## Searching among crystals of space group Pm-3m for a wanted density of states near the Fermi level

Which of 11 crystals of space group Pm-3m has a density of states near the Fermi level of 0.57 states/eV per atom, within 0.02 states/eV per atom? To find out, I calculated the density of states near the Fermi level for one candidate at a time. I used r2SCAN in the unnamed plane-wave code.

The next table shows one value per candidate. It is the volume per atom, taken from earlier calculations.

| candidate | volume per atom (Å³) |
|---|---|
| Ca3SnN | 23.329 |
| Sr3MgO | 29.883 |
| Sr3GaO | 26.866 |
| InNi3N | 11.302 |
| Ti3AlC | 14.471 |
| SbO | 16.578 |
| ZrHf3N4 | 11.703 |
| Lu3MgO | 20.547 |
| ThB6 | 9.906 |
| Ca3ZnO | 22.165 |
| MgHf3N4 | 11.280 |

Among crystals of space group Pm-3m, a larger volume per atom mostly goes with a higher density of states near the Fermi level. This is known from earlier results. It helps us choose the next candidate. I started with MgHf3N4. The calculation gives 0.14 states/eV per atom. This is too low. The next choice is Ca3ZnO, which has a larger volume per atom of 22.165 Å³. Its result is 0.56 states/eV per atom. The result lies within the tolerance. This crystal is the answer, found after two runs.